MgCl2 (rutile): the biaxial strain in the (001) plane is sought at which the in-plane stress equals −1.2 GPa within 0.1 GPa. Runs use PBE in VASP. Runs are available only at -2, -1, +1 and +2 %.

The first run, at +2 %, gives 0.9 GPa. Current result: too high. Because more stretching needs more tensile stress, the search moves to +1 %. Result: 0.5 GPa. The step was in the right direction but too small. At −2 %, further along, the result is −1.2 GPa. This meets the target of −1.2 GPa within tolerance, so no further runs are needed.